### Looking for the biaxial strain in the (001) plane that gives Rb2S (antifluorite) the wanted in-plane stress

Task: tune the biaxial strain in the (001) plane until Rb2S (antifluorite) has an in-plane stress of 0.29 GPa, within 0.06 GPa. All runs are PBEsol in GPAW 26.7.0. The available settings are limited to -1.6, -0.8, +0.8 and +1.6 %, and the answer must be sought among these.

Starting point -0.8 %, result -0.28 GPa.

With the value too low and knowing that more stretching needs more tensile stress, we step over to +1.6 %. That run gives 0.55 GPa.

Drawing a straight line through the last two points puts the target near +0.85 %. So next is +0.8 %: 0.28 GPa.

Close enough to 0.29 GPa, so we're done.

For the record, every run described so far is listed below in the order it was done.

| strain (%) | in-plane stress (GPa) |
|---|---|
| -0.8 | -0.28 |
| 1.6 | 0.55 |
| 0.8 | 0.28 |